Target: an effective electron mass of 0.90 mₑ for W3MoSe5S3 (P3m1), within 0.01 mₑ. The biaxial strain in the (0001) plane is varied, and each run is calculated with GFN1-xTB in tblite. All structures had been relaxed with PBE+D3(BJ) before these calculations. Results can be obtained for -3.6, -2.4, -1.2 and 0 %, but not for intermediate or other settings.

The run at 0 % comes first and gives 1.01 mₑ. With the value of the first run too high at the extreme setting, the search can proceed in one direction only. It continues with -2.4 %, giving 0.82 mₑ. A linear estimate from the last two runs gives about -1.4 %. The closest setting available is -1.2 %, which yields 0.90 mₑ. This lies within the tolerance, and the search is complete.